# Hg3Pb2S5 (I-4m2): setting the mean nearest-neighbour distance by biaxial strain in the (001) plane

Our goal here: a mean nearest-neighbour distance of 2.6259 Å for Hg3Pb2S5 (I-4m2), within 0.0006 Å, by choosing the right biaxial strain in the (001) plane. All runs are done with PBEsol in Quantum ESPRESSO 7.5. You can pick from -3, -2, -1 and 0 %, and no other settings are possible for the runs.

Starting at -1 %, we obtain 2.6297 Å. A value that is too high has to be corrected, and because stretching a crystal usually moves its atoms apart, the correction means going to -3 %. That run gives 2.6222 Å. Fitting a straight line to the last two points gives about -2.0 %. The closest setting we can use is -2 %, with a result of 2.6259 Å. This value is close enough to the target, and we stop after three runs.